Goal for InN (wurtzite): find the pressure that gives a lattice parameter a of 3.475 Å, to within 0.002 Å. Runs are done in Quantum ESPRESSO 7.5 at the LDA level. The available settings are 0, 1.5, 3 and 6 GPa, and no others can be run.

Run 1, at 6 GPa, yields 3.456 Å. Current value too low. As pressure usually shortens the lattice parameters, 3 GPa is the setting to try now. It gives 3.476 Å.

Target reached, and the search ends after two runs. Interpolation between the runs puts exactly 3.475 Å at about 3.15 GPa.